Which of 11 crystals of space group Cmmm that contain oxygen has a minimum direct gap of 1.40 eV, to within 0.10 eV? I answer it with TPSS in VASP, one candidate after another. I relaxed the crystal structures beforehand with r2SCAN, a different method from the one behind these values.

The mean atomic mass is known for all candidates, as listed below.

| candidate | mean atomic mass (u) |
|---|---|
| WTeO6 | 50.9 |
| WSO6 | 39.0 |
| HfSn3O8 | 55.2 |
| WMoO6 | 47.0 |
| SiGeO4 | 27.5 |
| ZnCdO2 | 52.4 |
| MgZnO2 | 30.4 |
| HfTi3O8 | 37.5 |
| CaZnO2 | 34.4 |
| Zr3HfO8 | 48.3 |
| GeSnO4 | 42.6 |

I let earlier results for crystals of space group Cmmm that contain oxygen guide the choice. In those, the minimum direct gap is mostly smaller where the mean atomic mass is higher. First comes MgZnO2. Its minimum direct gap is 2.17 eV. The value is too high. Next is HfTi3O8, with a higher mean atomic mass of 37.5 u, and it gives 1.39 eV. That is within the tolerance, so this is the crystal the search was for.